### Searching crystals of space group I-42d for a given longitudinal speed of sound

Here the aim is to find, among 14 crystals of space group I-42d, one with a longitudinal speed of sound of 6.8 km/s, within 0.1 km/s. The calculations use PET-MAD-S 1.6 in UPET 0.3.1 and cover one candidate at a time.

Earlier calculations give the mean nearest-neighbour distance for every candidate. They are listed below.

| candidate | mean nearest-neighbour distance (Å) |
|---|---|
| CdPbP2 | 2.5846 |
| ZnCdTe2 | 2.6985 |
| CdSnBi2 | 2.9099 |
| CdSnAs2 | 2.6365 |
| NaInS2 | 2.5445 |
| Hf2GeN4 | 1.9177 |
| ScInN2 | 2.1242 |
| CdSiAs2 | 2.4381 |
| NaAlTe2 | 2.7453 |
| CdPbAs2 | 2.6674 |
| CdSnSb2 | 2.8269 |
| AgPN2 | 1.8341 |
| CdGeAs2 | 2.4985 |
| GaCuS2 | 2.2962 |

Earlier work on crystals of space group I-42d gives a rule. A larger mean nearest-neighbour distance mostly means a lower longitudinal speed of sound. The search follows this rule.

CdPbAs2 is the first candidate. Its longitudinal speed of sound is 3.4 km/s.

The value is too low. So the search moves to a smaller mean nearest-neighbour distance. The next candidate is AgPN2 (1.8341 Å), which gives 6.8 km/s.

The value is close enough to 6.8 km/s. This crystal is therefore the answer.